## Search for a given ionisation energy among films that contain oxygen

For 16 films that contain oxygen, the ionisation energy is calculated successively with revPBE in GPAW 26.7.0 until one is found with a value of 6.914 eV, within 0.200 eV. Structural relaxation preceded these calculations and was performed with PBEsol.

For each candidate the band gap is known from prior calculations, as set out below.

```
candidate       crystal structure                     film  band gap (eV)
Al2SiGeO7(010)                 Cm                   11.8 Å          3.069
TiGeO4(010)                  Cmmm                   12.9 Å          1.433
MgZn2O3(010)                 Imm2                   19.4 Å          1.632
Cu2O(111)                   Pn-3m                    9.8 Å          0.577
SiO2(010)                  Pna2_1                   10.6 Å          3.959
ZrTiO4(100)                  C2/m                    6.1 Å          3.567
Mg2Cd3O5(001)                   –  12 Å, Mg at the surface          0.620
YCuO2(11-20)                 R-3m                    3.5 Å          2.532
Ba2SnO4(001)               I4/mmm                   19.9 Å          2.468
Li2PdO2(010)                 Immm                    7.6 Å          1.051
TiO2(100)                P4_2/mnm                    4.6 Å          3.245
ZrHfO4(010)                  Pmmn                    5.4 Å          2.519
ZrSO(001)                   P2_13                   11.4 Å          1.994
Ga2O3(0001)                  R-3c                    9.0 Å          3.018
BaSrTiO4(100)                I4mm                    9.8 Å          1.762
MgZnO2(11-20)                P3m1                    4.9 Å          2.328
```

Among films that contain oxygen, previous calculations indicate that a larger band gap generally accompanies a higher ionisation energy. The search is directed accordingly.

The first candidate is TiO2(100), and its ionisation energy comes out at 7.827 eV. Since the value exceeds the target, the search turns to a crystal with a smaller band gap, namely ZrHfO4(010) (2.519 eV). The result is 4.469 eV. Joining the last two results by a straight line indicates a band gap of roughly 3.048 eV for the target. The nearest remaining candidate is Al2SiGeO7(010) (3.069 eV), which gives 6.966 eV. The result matches the target of 6.914 eV, so this crystal is the one sought, found after three runs.